At which pressure does the lattice parameter c of CdCu2SiTe4 (I-42m) come to 11.574 Å, within 0.020 Å? I answered this with calculations using PBEsol in VASP. Only 0, 2, 4 and 8 GPa can be used as settings.

Starting at 2 GPa, I obtain 11.634 Å.

I found the value to be too high. As pressure usually shortens the lattice parameters, the next setting to try was 4 GPa, and it gave 11.511 Å. No available setting meets the tolerance. The target of 11.574 Å lies between the results for 2 GPa and 4 GPa, which are neighbouring settings, but neither is close enough. The closer of the two is 2 GPa, with 11.634 Å. A straight line between the two results reaches the target at about 3.0 GPa.